## The biaxial strain in the (001) plane at which GaCl2 (Pnna) reaches a given density

The question here is what biaxial strain in the (001) plane brings the density of GaCl2 (Pnna) to 2.999 g/cm³, within 0.010 g/cm³. Runs with PBEsol in the unnamed plane-wave code are used to find it. Within this data set, results can only be looked up at -1.5, 0, +1.5 and +3 %.

The search starts at +1.5 %, where the result is 2.874 g/cm³. The current value is too low, and stretching a crystal usually lowers its density. The search therefore moves to -1.5 %, which gives 2.996 g/cm³. That lies close enough to the target of 2.999 g/cm³, so no further runs are needed.